**Crystals of space group Imm2: selection by transverse speed of sound**

Which of 10 crystals of space group Imm2 has a transverse speed of sound of 2.44 km/s, within 0.08 km/s? Candidates are calculated one by one with SevenNet-0 in SevenNet. Available beforehand: mean atomic mass for every candidate.

| candidate | mean atomic mass (u) |
|---|---|
| Ga5As4P | 67.9 |
| YScInN3 | 48.5 |
| ZrHfW2Mo2 | 138.2 |
| HfTiSiGeO8 | 37.9 |
| ZrHfCr2W2 | 123.6 |
| CoNiCu2 | 61.2 |
| TaNbAsP | 94.9 |
| ZnCd2TeSe2 | 96.0 |
| NaLi2Lu3Rh3Sb3 | 103.0 |
| Al2In3As4P | 72.9 |

Earlier results on crystals of space group Imm2 show a trend: where mean atomic mass is higher, transverse speed of sound is mostly lower. Candidates are chosen with this in mind.

Starting with NaLi2Lu3Rh3Sb3, the transverse speed of sound comes out as 1.40 km/s. Result too low. Next candidate Ga5As4P, mean atomic mass 67.9 u, lower than before. Result 2.40 km/s. Match found after two runs: this is the crystal that was sought.